The biaxial strain in its plane required for the ionisation energy of GeSe2 (single layer) to reach 6.106 eV, within a tolerance of 0.020 eV, is located by a series of r2SCAN runs in VASP. Only the settings 0, +0.8, +1.6 and +3.2 % were accessible to the calculations.

The search is started at 0 %, where 5.934 eV is obtained. The value from the first run at an extreme setting was found to be too low, which left settings on one side only. +1.6 % was taken next and gave 6.109 eV. With this value, the target of 6.106 eV is reached within the tolerance after two runs, and the search was stopped.